The search looked for a formation energy of −2.48 eV/atom, within 0.10 eV/atom, among 12 crystals that contain tantalum. Each candidate was calculated in turn in GPAW at the PBE level.

The following table gives the known mean atomic mass of each candidate.

| candidate | mean atomic mass (u) |
|---|---|
| NaTa2Ag3Sb2O12 (R3) | 57.20 |
| TaRe2Mo (P2/m) | 162.33 |
| Hf2TaNbC4 (C2/m) | 84.86 |
| TaNb (R-3m) | 136.93 |
| TaWC2 (Fd-3m) | 97.20 |
| Ta3Nb3Ga4 (Amm2) | 110.05 |
| TaNbP2 (P1) | 83.95 |
| TaAlO4 (R-3m) | 45.32 |
| Ta3Al3C5 (P6_3/mmc) | 62.17 |
| LiTaO3 (R3c) | 47.18 |
| TaCoMo (P3m1) | 111.94 |
| TaMoC2 (P-3m1) | 75.23 |

In earlier results for crystals that contain tantalum, those with a higher mean atomic mass tended to have a higher formation energy. Candidates were chosen with this in mind.

1. The search began with TaNbP2, which gave −1.01 eV/atom.
2. To bring the value down, TaAlO4 was calculated next, its mean atomic mass being 45.32 u and thus lower. The result was −2.44 eV/atom.

As this crystal met the target of −2.48 eV/atom, it was taken as the result of the search.